We determine the strain along [100] under uniaxial stress for which the mean nearest-neighbour distance of Pb4Te2SeS (C2/m) equals 3.0200 Å within 0.0005 Å, and we do so by running LDA calculations in VASP 6.6.1. Only the settings -1.5, -0.75, 0, +0.75 and +1.5 % are open to us for calculations.

The search starts at +1.5 %, where the result is 3.0267 Å.
So far the result is too high. We know that stretching a crystal usually moves its atoms apart. This points to 0 %, which yields 3.0226 Å.
From a linear estimate based on the last two runs, we expect the target near -0.95 %. We run at -0.75 %, the closest available setting, and obtain 3.0200 Å.
The search stops here, with three runs in total, because this value matches 3.0200 Å closely enough.